Among 9 crystals of space group P4/nbm, a crystal with a shear modulus of 23 GPa, within 2 GPa, is sought. Each candidate is calculated in turn with MACE-MPA-0 using MACE.

The table lists the mean nearest-neighbour distance of the candidates, as obtained in earlier calculations.

```
candidate  mean nearest-neighbour distance (Å)
NiBi4                                   2.8767
CsErS4                                  2.4922
LaAl6                                   2.6982
LaIn6                                   2.9940
ZrGeO4                                  1.8806
LaSi6                                   2.5817
PtGe4                                   2.6390
CsErSe4                                 2.7471
HfGeO4                                  1.8731
```

The choice of candidates follows a trend seen in earlier results for crystals of space group P4/nbm, where a larger mean nearest-neighbour distance mostly goes with a lower shear modulus.

Candidate 1 is LaSi6, and the result is 26 GPa. Since the value exceeds the target, a crystal with a larger mean nearest-neighbour distance is chosen next. This is PtGe4, at 2.6390 Å, which gives 23 GPa. The result agrees with the target of 23 GPa within the tolerance. The search ends with this crystal.